### Pressure as a control on the lattice parameter c of MgHgPb3Te5 (R3m)

For MgHgPb3Te5 (R3m), the question is which pressure yields a lattice parameter c of 53.682 Å within 0.090 Å. Calculations with rSCAN, carried out in VASP 6.6.1, provide the answer. It should be kept in mind that the calculations were restricted to 0, 2, 4 and 6 GPa.

The first run, at 0 GPa, gives 55.041 Å. The current value is too high, and the physics offers a clear guide here: pressure usually shortens the lattice parameters. Following this, the search turns to 4 GPa, where the value is 53.706 Å. The value falls within the tolerance, and the search stops here, having used two runs.